**Determination of the biaxial strain in the (110) plane at which K2AgF4 (I4/mmm) attains a specified strain normal to the plane**

This entry documents a search for the biaxial strain in the (110) plane at which K2AgF4 (I4/mmm) attains a strain normal to the plane of -2.255 % (tolerance 0.200 %), using PBEsol in GPAW. The search is restricted to the computed settings, namely -1.5, -0.75, +0.75 and +1.5 %.

A first calculation at +0.75 % gives -1.142 %.

As a crystal that is stretched in a plane usually gets thinner across it, and the value obtained so far was too high, the search continued with +1.5 %. The result was -2.214 %. With this result the target of -2.255 % is met within the tolerance, and the search ends.